CdHgSeS (R3m): reaching a target mean nearest-neighbour distance by varying the biaxial strain in the (0001) plane

For CdHgSeS (R3m), the biaxial strain in the (0001) plane is changed until the mean nearest-neighbour distance comes to 2.5335 Å, within 0.0020 Å. Method: PBEsol. Program: GPAW 26.7.0. Runs are available only at -4.5, -3, -1.5 and 0 %.

The first run is at 0 %. It gives 2.5554 Å. So far the value is too high. The search moves to -1.5 % because stretching a crystal usually moves its atoms apart. Result: 2.5437 Å. A linear estimate from the last two runs puts the target at about -2.8 %. The next run is at -3 %, the nearest setting. Result: 2.5326 Å. This is within the tolerance. The search ends.